Which thickness of a film with (110) faces gives GaP (zinc blende) a minimum direct gap of 1.78 eV, within 0.01 eV? Calculations with PBE+D3(BJ), carried out in GPAW 26.7.0, settle this. Calculations are available only at 3.8, 7.7, 11.5 and 15.4 Å.

At 11.5 Å, the first calculation gives 1.81 eV. The value so far exceeds the target. To find the direction, a second run is made at 15.4 Å, which gives 1.79 eV. This lies within the tolerance of the target, and the search ends.